**Biaxial strain in the (001) plane required for a target strain normal to the plane in ZnGa4CdO8 (C2/m)**

The question is which biaxial strain in the (001) plane brings the strain normal to the plane of ZnGa4CdO8 (C2/m) to 0.8 %, with a tolerance of 0.1 %. It is answered with PBE calculations in VASP 6.6.1. Only the following settings can be computed: -1, -0.5, +0.5 and +1 %.

The search begins at -0.5 %, which gives 0.4 %.

So far the result is too low. It is known that a crystal that is stretched in a plane usually gets thinner across it. This points to -1 % as the next setting, and it gives 0.8 %. This meets the target: at -1 %, the result is 0.8 %, after two runs in total.